Which of 9 films that contain manganese has a net spin moment per atom of 1.105 μB, within 0.050 μB? I calculate the net spin moment per atom candidate by candidate with RPBE in SIESTA 5.4.2. All structures used here had first been relaxed with PBEsol.

Earlier calculations give the following density of states near the Fermi level for the candidates.

```
candidate      crystal structure    film  DOS within 0.2 eV of the Fermi level (states/eV per atom)
Mn2Fe3(001)                 Fmmm   9.9 Å                                                      1.337
MnFePdSi(110)              F-43m   4.1 Å                                                      0.797
Mn2FeSn(100)                Ama2   4.2 Å                                                      0.932
Mn2Fe2Co(100)               C2/m  11.5 Å                                                      1.138
MnNi2Sn(110)             Heusler   8.4 Å                                                      0.613
MnInNi2(110)             Heusler   8.4 Å                                                      0.661
Mn2CdSi(110)              P4/mmm   7.7 Å                                                      0.731
Mn3Sn(0001)             P6_3/mmc   4.2 Å                                                      1.187
Mn2Sb(100)                P4/nmm   3.9 Å                                                      0.911
```

Guide for the search: among films that contain manganese, earlier results show that a higher density of states near the Fermi level mostly comes with a larger net spin moment per atom.

My first calculation is for MnFePdSi(110). It gives 1.442 μB.

Too high. The next candidate has a lower density of states near the Fermi level: MnNi2Sn(110) (0.613 states/eV per atom). The result is 1.085 μB.

This is the crystal sought. The search is complete.